**Crystals that contain silver: selection by density**

The aim is to find, among 9 crystals that contain silver, one with a density of 5.795 g/cm³ to within 0.200 g/cm³. Candidates are calculated one after another using optB88-vdW in VASP.

Listed below is the mean atomic mass of each candidate, known before the search.

| candidate | mean atomic mass (u) |
|---|---|
| In3Ni2Ag (Cmmm) | 94.95 |
| LiAg2Sn (Heusler) | 85.35 |
| TiIn2Ag (P3m1) | 96.34 |
| Al5Ag (P4/mmm) | 40.46 |
| Ag5Pt3 (R-3m) | 140.57 |
| AlAgSeS (I2_12_12_1) | 61.47 |
| LiAg (I4_1/amd) | 57.41 |
| Cu2Ag (I4/mmm) | 78.32 |
| AgS2N (Imm2) | 46.50 |

Previous results show a trend within crystals that contain silver: a higher mean atomic mass mostly goes with a higher density. The search uses this to choose. Calculation begins with TiIn2Ag, which gives 7.502 g/cm³. This is too high, so a crystal with a lower mean atomic mass comes next: Cu2Ag, whose mean atomic mass is 78.32 u. It gives 9.347 g/cm³. Contrary to the rule of thumb, Cu2Ag gives a value further from the target, which shows that the mean atomic mass is not the only factor. Further candidates are calculated. Since the result exceeds the target, the next candidate is AgS2N, with a lower mean atomic mass of 46.50 u. Its result is 4.179 g/cm³. Joining the last two results by a straight line gives a mean atomic mass of roughly 56.45 u for the target. With a mean atomic mass of 57.41 u, LiAg is the closest of those left, and its result is 5.901 g/cm³. In total four runs were needed to find the crystal that was looked for.